To establish the pressure that gives ScVSi2 (Pmma) a lattice parameter b of 6.95 Å (tolerance 0.01 Å), a series of MACE-MPA-0 calculations was performed with MACE. Runs are available at 0, 2.5, 5 and 7.5 GPa and at no other settings.

The first calculation, at 0 GPa, gave 6.83 Å. The result at the limiting setting was too low, which left a single direction open for the search. The value obtained with 5 GPa was 7.06 Å. A straight line through the last two points reaches the target at about 2.6 GPa. The nearest available setting is 2.5 GPa, which gave 6.95 Å. The result is within the tolerance, and no further runs were needed. In total the search took three runs.